### Hf3Ge3N8 (P-6): finding the biaxial strain in the (0001) plane that gives the wanted density

For Hf3Ge3N8 (P-6), which biaxial strain in the (0001) plane gives a density of 7.307 g/cm³? A result within 0.020 g/cm³ counts. We find out with PET-OMat-S+D3(BJ) in UPET. The calculations can be done at -3, -2, -1 and 0 %. No other settings are available.

The first try is at 0 %, and it gives 7.003 g/cm³. With the value too low, we look to what we know: stretching a crystal usually lowers its density. This points to -1 %, which gives 7.097 g/cm³. A straight line through the last two runs reaches the target at about -3.2 %. The nearest available setting is -3 %. It gives 7.304 g/cm³. This is close enough to the target of 7.307 g/cm³, and we stop after three runs.

Here are all the runs from above, in the order in which they were done.

| strain (%) | density (g/cm³) |
|---|---|
| 0 | 7.003 |
| -1 | 7.097 |
| -3 | 7.304 |